**Search of crystals that contain aluminium for a specified value of volume per atom**

The aim is to identify which of 15 crystals that contain aluminium has a volume per atom of 15.9 Å³, within 0.7 Å³. The volume per atom is calculated for one candidate at a time, using PBE in GPAW 26.7.0. Each candidate is listed below together with its mean atomic mass, which is already known.

| candidate | structure | mean atomic mass (u) |
|---|---|---|
| AlGaIn2Sb2As2 | Pm | 90 |
| LaSc2AlO6 | P-3m1 | 35 |
| LuMgAlO4 | I4mm | 41 |
| Al3Co | P4_2/mnm | 35 |
| Sc4Al3Cu | Im-3m | 41 |
| KLaAl2Ge2 | Pmm2 | 63 |
| Al5Ga3Au4 | P-43m | 94 |
| AlInBiP | R3m | 95 |
| Al2TeC | R3m | 48 |
| Al5CuIr | P-6m2 | 56 |
| AlCu3 | Pmmn | 54 |
| AlAgB4C4 | P2/m | 23 |
| Al6Co3Ni2Ag | P-3m1 | 47 |
| Al4SiC2 | R3m | 23 |
| AlGa3O6 | Cm | 33 |

Previous calculations on crystals that contain aluminium show a tendency for the volume per atom to be larger when the mean atomic mass is higher. This tendency informs the choice of the next candidate.

1. Starting with Al4SiC2, the result obtained is 14.1 Å³.
2. Being below the target, this result points to a crystal with a higher mean atomic mass. AlGa3O6, whose mean atomic mass is 33 u, gives 10.9 Å³.
3. The outcome for AlGa3O6 runs against the rule of thumb, as it moves away from the target. The mean atomic mass is therefore not a complete guide, and further candidates are considered. Since the result falls short of the target, the next candidate should have a higher mean atomic mass. AlCu3, at 54 u, is selected and yields 12.6 Å³.
4. Fitting a straight line to the last two points gives a mean atomic mass of roughly 95 u for the target. Among the candidates left, AlInBiP, with 95 u, is closest. Its result is 29.5 Å³.
5. On a linear estimate from the last two results, the target corresponds to a mean atomic mass of about 62 u. The candidate nearest to this is KLaAl2Ge2, at 63 u, and the calculation gives 25.6 Å³.
6. Since the result exceeds the target, the next candidate should have a lower mean atomic mass. Al5CuIr, at 56 u, is selected and yields 15.3 Å³.

This crystal meets the criterion, and no further candidates need to be examined.